Effect of thickness of a film with (11-20) faces on the ionisation energy of MgSiN2 (P3m1)

At which thickness of a film with (11-20) faces does the ionisation energy of MgSiN2 (P3m1) equal 6.10 eV, within 0.02 eV? The question is answered by PBE0@PBE calculations in GPAW. Before these calculations, the structures had been relaxed with PBE. The setting can take only the values 4.7, 6.2, 7.8 and 9.3 Å, and no others are available for calculation.

At 9.3 Å, the first run yields 6.03 eV. The value from the first run was too low, and that run already used an extreme setting. So the search can only go one way. 6.2 Å comes next and gives 6.28 eV. The target lies between the results at 6.2 Å and 9.3 Å, so the next run is made at 7.8 Å, between them. It gives 6.11 eV. As this is within the tolerance of the target value, no further runs were made. The search required three runs.

In order of execution, the runs were as follows.

```
thickness (Å),ionisation energy (eV)
9.3,6.03
6.2,6.28
7.8,6.11
```